Ba3MgNb2O9 (P-3m1): the strain along [0001] under uniaxial stress that gives a chosen mean nearest-neighbour distance

At which strain along [0001] under uniaxial stress does the mean nearest-neighbour distance of Ba3MgNb2O9 (P-3m1) come to 2.165 Å? The tolerance is 0.001 Å. Runs are done with r2SCAN in VASP. The available settings are -3.6, -2.4, -1.2 and 0 %. No others can be run.

Run 1, at -2.4 %: 2.152 Å. The value so far is too low. It is known that stretching a crystal usually moves its atoms apart. So the next setting is 0 %. It gives 2.165 Å. This is within the tolerance. The search ends here.